We want the share of Ge replaced by Zr at which Si3Ge3N8 (R-3m) has a Young's modulus of 157.3 GPa, give or take 8.0 GPa, and find it with PET-OMat-S in UPET 0.3.1. Any answer must be taken from the settings that can actually be run, which are 0, 33.3, 66.7 and 100 %.

The first run, at 66.7 %, gives 183.4 GPa. This is above the target. With only one point, the direction is not yet clear, so we try 33.3 % next, which gives 386.6 GPa. Wrong direction, then: the next run is on the other side, at 100 %, and gives 162.7 GPa. That is within the tolerance, and the search is complete.